For Cd3TeSeS (Imm2) we ask which share of Cd replaced by Hg gives a density of 7.2 g/cm³ within 0.1 g/cm³. The answer comes from a series of r2SCAN calculations carried out in VASP. Only 0, 33.3, 66.7, 83.3 and 100 % can be chosen as settings for a run.

Our first calculation is at 66.7 %. It gives 6.9 g/cm³. The result falls short of the target. To see which way to go, we make a second run at 0 %, giving 5.4 g/cm³. From the last two runs, a straight line suggests 80 %. We take the nearest available setting, 83.3 %, and obtain 7.3 g/cm³. Since this lies within the tolerance, we stop here.

For reference, all of these runs are collected here in the order they were carried out.

```
share replaced (%)	density (g/cm³)
66.7	6.9
0	5.4
83.3	7.3
```